Which of 12 crystals of three elements has a density of 5.95 g/cm³, within 0.20 g/cm³? To answer this, r2SCAN calculations in the unnamed code were run for one candidate at a time.

For all candidates, the mean atomic mass was known beforehand:

```
candidate          mean atomic mass (u)
TiNiSi (P-62m)                     44.9
YCdGe (P6_3/mmc)                   91.3
Ag2ClF (P4/mmm)                    67.5
Li2GeS3 (Cc)                       30.4
AlCo2O4 (spinel)                   29.8
VMoN2 (P6_3/mmc)                   43.7
MgGeS3 (R-3)                       38.6
ZrWO5 (Pm)                         50.7
Pd4SiGe (P-6m2)                    87.7
TaAlO4 (P1)                        45.3
Rb2SbCl6 (Fm-3m)                   56.2
AgPbAs (P4_2/mmc)                 130.0
```

Earlier data on crystals of three elements linked a higher mean atomic mass with a higher density in most cases. This relation, limited to crystals of three elements, directed the search.

The first candidate was ZrWO5, with a calculated density of 6.18 g/cm³.

Above target, so the search moved to a lower mean atomic mass: TaAlO4 (45.3 u) gave 6.04 g/cm³.

The match was found here, after two runs.